Target: a Debye temperature of 433.6 K, within 10.0 K, among 13 crystals of two elements. Calculations are HSE06 in the unnamed code, one candidate per run.

I collected the volume per atom of the candidates from earlier calculations:

```json
[
  {"candidate": "ZnS (rock salt)", "volume per atom (Å³)": 16.4},
  {"candidate": "ThBi (CsCl type)", "volume per atom (Å³)": 30.2},
  {"candidate": "PdSn2 (fluorite)", "volume per atom (Å³)": 22.5},
  {"candidate": "CoGe2 (fluorite)", "volume per atom (Å³)": 14.4},
  {"candidate": "BaS (rock salt)", "volume per atom (Å³)": 32.9},
  {"candidate": "CoSi2 (fluorite)", "volume per atom (Å³)": 12.4},
  {"candidate": "WMo (CsCl type)", "volume per atom (Å³)": 15.6},
  {"candidate": "ThBi (NiAs type)", "volume per atom (Å³)": 34.7},
  {"candidate": "TaN (rock salt)", "volume per atom (Å³)": 10.5},
  {"candidate": "LaS (rock salt)", "volume per atom (Å³)": 25.1},
  {"candidate": "CeS (rock salt)", "volume per atom (Å³)": 21.8},
  {"candidate": "NbMo (CsCl type)", "volume per atom (Å³)": 16.4},
  {"candidate": "CdS (zinc blende)", "volume per atom (Å³)": 25.5}
]
```

From what I have seen before for crystals of two elements, the Debye temperature tends to fall as the volume per atom rises. I pick candidates on that basis.

The first candidate is NbMo, and its Debye temperature comes out as 341.2 K.

Below target. Next candidate: TaN, volume per atom 10.5 Å³, which is smaller. It gives 446.3 K.

The linear estimate from the last two results is a volume per atom of about 11.2 Å³. The closest remaining candidate is CoSi2, at 12.4 Å³, which gives 538.9 K.

I expected CoSi2 to come closer, but it moved away. The volume per atom does not tell the whole story. To bring the value down I chose WMo, whose volume per atom of 15.6 Å³ is larger. Its result is 432.6 K.

Good enough: this crystal meets the target, and it took four runs.